At which biaxial strain in the (110) plane does the mean nearest-neighbour distance of Sr2ZrTi2SnPb2O12 (I4mm) equal 2.0965 Å, within 0.0009 Å? Calculations with CHGNet 0.3.0 in the chgnet package settle it. Only -3, -2, -1 and 0 % can be used. Other settings are not available for runs.

The search starts at -2 %. The result is 2.1047 Å.

The value so far is too high. It is known that stretching a crystal usually moves its atoms apart. The next setting is therefore -3 %. It gives 2.0969 Å. That is close enough to 2.0965 Å. No further runs are needed.